The target is a film height of 3.311 Å for MoSeS (single layer), within 0.006 Å. The setting to vary is the biaxial strain in its plane. Each run uses r2SCAN in GPAW. The available settings are 0, +1.5, +3 and +6 %, and no others.

At 0 %, the first run gives 3.376 Å. The first run sat at an end of the range. Its value was too high. So only the settings on one side are left. We try +1.5 % next and get 3.342 Å. The last two runs give a straight line. It reaches the target at about +2.9 %. We run at +3 %, the nearest setting, and get 3.311 Å. That is close enough. The search took three runs.